Finding the biaxial strain in its plane that gives Sb2TeSe2 (single layer) the effective hole mass we want

The question was at which biaxial strain in its plane the effective hole mass of Sb2TeSe2 (single layer) reaches 0.469 mₑ, within 0.007 mₑ. I answered it with LDA calculations in GPAW. Keep in mind that the calculations can only be done at -1.6, 0, +0.8 and +1.6 %.

First I tried 0 % and got 0.453 mₑ.

Since the value was too low and a single run gives no direction, I tried +0.8 % next and got 0.471 mₑ.

This lands close enough to the target of 0.469 mₑ, and the search ended after two runs.